The question is at which biaxial strain in its plane the ionisation energy of CrFeBr6 (single layer) reaches 6.575 eV, within 0.007 eV. We answer it with PBE calculations in SIESTA. Keep in mind that the calculations are available at -1.6, -0.8, 0, +0.8 and +1.6 % and at no other settings.

A first calculation at +1.6 % returns 6.594 eV. Starting from an extreme setting, the first result was too high. Settings on that side are exhausted by definition, so we move inward to 0 %. The result there is 6.534 eV. A straight line through the last two runs reaches the target at about +1.09 %. The nearest available setting is +0.8 %, which gives 6.571 eV. This falls inside the tolerance, so no further runs are needed. In total the search took three runs.